# Share of Sc replaced by Al required for a target band gap in Sc2O3 (R-3c)

Calculations with TPSS in VASP were used to find the share of Sc replaced by Al at which the band gap of Sc2O3 (R-3c) came to 4.44 eV, to within 0.07 eV. Structural relaxation had been done beforehand with PBEsol. Runs were available for 0, 25, 50, 75 and 100 %, and only for these.

The run at 75 % came first and yielded 5.37 eV.

A second run was made at 50 %, because the value was too high and one run did not show the direction. This run gave 4.93 eV.

Taking a straight line through the previous two runs, the target lay at about 22 %. 25 % was the nearest setting available and gave 4.57 eV.

Moving in the same direction, the next run was at 0 %, which gave 4.39 eV.

With this the target of 4.44 eV was met within the tolerance, and the search stopped.

Interpolated between the runs, exactly 4.44 eV would have been reached at about 6.9 %.